Goal: find a crystal among 12 crystals of space group Cm with a density of 3.213 g/cm³ ± 0.100 g/cm³. Each candidate gets its own PBE run in VASP.

The candidates, with their mean atomic mass, which is known already:

```
candidate	mean atomic mass (u)
Zn3BeTe4	89
ZnBe2SO3	23
Al4Co	33
AlB3P4	23
Si4N	25
ZnBe3Se4	51
KZnF3	32
Sr3HfBi	130
ScAl3N3	24
In3P2	81
Ta2Si2Ge	98
AlN	20
```

The choice leans on earlier results for crystals of space group Cm, where a higher mean atomic mass has mostly meant a higher density.

1. First candidate: Ta2Si2Ge. Its density comes out at 9.677 g/cm³.
2. Too high. Going to a lower mean atomic mass, I picked ZnBe2SO3 (23 u), which gives 2.772 g/cm³.
3. The last two results, joined by a straight line, point to a mean atomic mass of about 28 u. Among the candidates left, Si4N is nearest, with 25 u, and gives 2.797 g/cm³.
4. That's too low, so next is a crystal with a higher mean atomic mass: Al4Co, at 33 u. It gives 3.252 g/cm³.

That is the one. Finished after four runs.